**Tuning the volume per atom of AlIn3As2P2 (R3m) through the strain along [1-100] under uniaxial stress**

Calculations with PET-MAD-S 1.6 in UPET 0.3.1 are used to find the strain along [1-100] under uniaxial stress at which the volume per atom of AlIn3As2P2 (R3m) comes to 25.568 Å³, within 0.020 Å³. The available runs cover -1.5, -0.75, 0, +0.75 and +1.5 % and nothing in between.

At 0 %, the first calculation yields 25.650 Å³. So far the result is too high, and stretching a crystal usually gives it more volume. That points the search toward -1.5 %, where the value becomes 25.481 Å³. A linear estimate based on the last two runs lands at about -0.73 %, so the next run uses -0.75 %, the nearest available setting. It gives 25.565 Å³. This is within tolerance, so -0.75 % is the answer, giving 25.565 Å³ after three runs.